I ask at which biaxial strain in the (10-10) plane the maximum zone-centre phonon frequency without LO shift of BiFeO3 (R3c) reaches 679.39 cm⁻¹, within 0.60 cm⁻¹, and answer this with HSE06 calculations in the unnamed plane-wave code. Calculations were feasible at -2, -1, 0, +1 and +2 % and at no other setting.

A first calculation at 0 % results in 674.71 cm⁻¹. The value lies below the target. With only one point I cannot tell the direction, so I try -2 % next and obtain 685.09 cm⁻¹.

Drawing a straight line through the two most recent results, I place the target at about -0.9 %. The calculation at -1 %, the closest setting available, yields 679.21 cm⁻¹. The result agrees with 679.39 cm⁻¹ within the tolerance, which concluded the search. In total I made three runs.